## Selection among crystals that contain gallium by band gap

This section searches 13 crystals that contain gallium for a band gap of 1.16 eV within 0.10 eV, calculating one candidate after another with LDA (VWN) in FLEUR MaX-R8.1. Structures: relaxed with PBEsol prior to these calculations.

The mean atomic mass of each candidate is already known and is listed below.

| candidate | structure | mean atomic mass (u) |
|---|---|---|
| Al2GaInO6 | R3 | 33.5 |
| GaInP2 | R3m | 61.6 |
| Al2GaBi3 | P3m1 | 125.1 |
| LiGa | Fd-3m | 38.3 |
| Al2GaSb3 | P3m1 | 81.5 |
| Ti12GaIn2Sn | P-6m2 | 62.0 |
| AlGa2InO6 | R3 | 37.7 |
| GaP | wurtzite | 50.3 |
| Ga2InP3 | I-4m2 | 57.9 |
| Ga3InN4 | P3m1 | 47.5 |
| Y2ScGaN4 | R3m | 43.6 |
| AlGaAsP | R3m | 50.7 |
| GaFe3 | Cu3Au type | 59.3 |

Rule from earlier results, limited to crystals that contain gallium: a higher mean atomic mass mostly goes with a smaller band gap. This rule guides the choice.

Starting with Ti12GaIn2Sn, the calculated band gap is 0.00 eV. Too low. Next: Al2GaInO6, with a lower mean atomic mass (33.5 u). Result: 3.14 eV. From a straight line through the two latest results, the mean atomic mass sought is about 51.5 u, so AlGaAsP, whose mean atomic mass of 50.7 u is nearest among those remaining, is calculated next. It gives 1.14 eV. This crystal is the one sought, and the search ends after three runs.